What pressure gives HfTaMoC3 (P-3m1) the wanted mean nearest-neighbour distance

Question: at which pressure does the mean nearest-neighbour distance of HfTaMoC3 (P-3m1) reach 2.191 Å, within 0.002 Å? I answer it with MACE-MPA-0 calculations in MACE. The settings available to me are 0, 5, 10, 15 and 20 GPa, and no others.

Starting point: 0 GPa, giving 2.229 Å.

The last result is too high, and pressure usually brings the atoms closer together. I therefore chose 10 GPa as the next setting. Result: 2.209 Å.

Drawing a straight line through the last two results, I expect the target near 19.0 GPa. I run the closest setting, 20 GPa, and get 2.192 Å.

This is close enough to 2.191 Å, and the search ends.

Below is each run from the steps above, kept in the order I carried them out.

| pressure (GPa) | mean nearest-neighbour distance (Å) |
|---|---|
| 0 | 2.229 |
| 10 | 2.209 |
| 20 | 2.192 |